We wish to determine the biaxial strain in the (001) plane that brings the density of ZrSi (Pnma) to 5.867 g/cm³, to within 0.030 g/cm³. The calculations are made in the unnamed code with PBEsol. Only the settings -3, -1.5, 0, +1.5 and +3 % are available for the calculations.

To begin with, we try 0 %, and the result is 5.731 g/cm³.

The value so far is too low. We know that stretching a crystal usually lowers its density, so the next setting to try is -1.5 %. It gives 5.862 g/cm³. This is within the tolerance of the target, so the search ends here after two runs.